This section determines the strain along [110] under uniaxial stress for which Si4GeC5 (I-4m2) has a density of 3.96 g/cm³, with a tolerance of 0.01 g/cm³. The calculations were done with CP2K 2026.2 at the LDA level. Permitted settings for the runs: -2.4, -1.2, 0, +1.2 and +2.4 %.

At 0 %, the calculated value is 3.94 g/cm³. So far the value is too low. It is known that stretching a crystal usually lowers its density. The next setting is therefore −2.4 %, which gives 3.98 g/cm³. The linear estimate is −1.2 %. The next run is therefore at −1.2 %, and it gives 3.96 g/cm³. The result is within the tolerance, so no further runs are needed. Total: three runs.

The table below gives the complete sequence of runs.

```
strain (%)	density (g/cm³)
0	3.94
-2.4	3.98
-1.2	3.96
```